We have been working through 10 films that contain nitrogen to find one with an ionisation energy of 5.8 eV, within 0.1 eV, by calculating the ionisation energy of each candidate in turn with PBE in VASP 6.6.1.

For each of the candidates, the mean nearest-neighbour distance is available from previous calculations, as shown below.

```
candidate	crystal structure	film	mean nearest-neighbour distance (Å)
AlN(11-20)	wurtzite	6.3 Å	1.83
Ta2Nb3N5(100)	C2	5.2 Å	2.08
Sc2GaN3(010)	Immm	6.8 Å	2.19
Al3B3SbN5(11-20)	–	9 Å, Sb at the surface	1.67
Y2Si3N4O3(100)	P-42_1m	7.6 Å	1.74
YAlGaN3(100)	P2_1	10.2 Å	1.94
ZnSnN2(11-20)	R3m	3.4 Å	1.94
YScInN3(010)	Imm2	4.7 Å	2.26
GaAlN2(11-20)	R3m	7.9 Å	1.87
Al3PN2(100)	Imm2	5.0 Å	1.93
```

For films that contain nitrogen, previous results indicate that the ionisation energy tends to be lower where the mean nearest-neighbour distance is larger, and the choice of the next candidate followed this trend.

For YScInN3(010), the first candidate, the ionisation energy turned out to be 3.8 eV. With the value below the target, we moved to AlN(11-20), whose mean nearest-neighbour distance of 1.83 Å is smaller, and found 5.8 eV. That matches the target of 5.8 eV, and the search was complete.